For Hf4Te5Se3 (single layer), the goal is a mean nearest-neighbour distance of 2.7626 Å within 0.0009 Å, and r2SCAN calculations in VASP are used to find the biaxial strain in its plane that achieves it. Because the runs could be performed only at -0.75, 0, +0.75 and +1.5 %, the search for the wanted value is restricted to these settings.

The search opens with a run at −0.75 %, which gives 2.7511 Å. The value so far was too low. Because stretching a crystal usually moves its atoms apart, the next run used +0.75 %, which gave 2.7625 Å. The value is therefore acceptable, and the search concludes after two runs in total.